Finding the pressure that gives Ag (bcc) a chosen volume per atom

At which pressure does the volume per atom of Ag (bcc) come to 17.49 Å³, within 0.08 Å³? This is answered with HSE06 in VASP. Runs are available only at 0, 2.5, 5, 7.5 and 10 GPa.

At 0 GPa, the first run gives 17.94 Å³.

So far the value is too high. It is known that pressure lowers the volume per atom. The search therefore moves to 2.5 GPa, which gives 17.46 Å³.

This is within the tolerance. The search ends here.